# Choice of biaxial strain in the (111) plane for a required volume per atom in YZn (CsCl type)

The volume per atom of YZn (CsCl type) depends on the biaxial strain in the (111) plane. Target: 22.1 Å³, tolerance 0.1 Å³. Each run is a PBEsol calculation in VASP 6.6.1. The calculations cover -2, -1, 0, +1 and +2 %. No other settings are available.

We begin at +2 % and get 22.5 Å³. The value so far is too high. Since stretching a crystal usually gives it more volume, the next setting is 0 %. It gives 21.8 Å³. A straight line through the last two runs reaches the target at about +0.9 %. The nearest available setting is +1 %. It gives 22.1 Å³. This falls within the tolerance, and the search is done.